Which of 13 crystals of space group R3m has a density of states near the Fermi level of 0.53 states/eV per atom, within 0.02 states/eV per atom? The density of states near the Fermi level is determined for one candidate at a time with the unnamed code using r2SCAN.

The volume per atom of each candidate is known from earlier calculations and is listed in the following table.

| candidate | volume per atom (Å³) |
|---|---|
| Au2PCl | 22.429 |
| HgGeSnO | 23.928 |
| CuGeAsS | 20.050 |
| HfNbC | 15.187 |
| Zr2HfTi2N5 | 10.969 |
| Ga2InB2Sb5 | 25.611 |
| Hf2GeSn | 22.404 |
| ZrMoSiN | 14.272 |
| Nb2GaC | 14.407 |
| SiSn2C | 21.377 |
| Ga3InBBi5 | 31.051 |
| Ga2SbP | 24.416 |
| Zr2Si3Ge3C2 | 17.896 |

Since earlier results for crystals of space group R3m show that those with a larger volume per atom mostly have a lower density of states near the Fermi level, the volume per atom of each candidate offered a guide to where its density of states near the Fermi level would lie.

The first calculation, for Ga3InBBi5, returns 0.12 states/eV per atom. The value lies below the target, which points to a candidate whose volume per atom is smaller. For SiSn2C, with 21.377 Å³, the result is 0.16 states/eV per atom. Since the target is undershot, the next candidate is ZrMoSiN, whose volume per atom is smaller at 14.272 Å³, and it returns 0.69 states/eV per atom. Joining the last two results by a straight line suggests a volume per atom near 16.417 Å³. The nearest remaining candidate is HfNbC, with 15.187 Å³, for which the result is 0.62 states/eV per atom. Too high a result leads next to Zr2Si3Ge3C2, whose volume per atom of 17.896 Å³ is larger, and the calculation gives 0.53 states/eV per atom. The crystal thus satisfies the requirement, and the search concluded after five runs.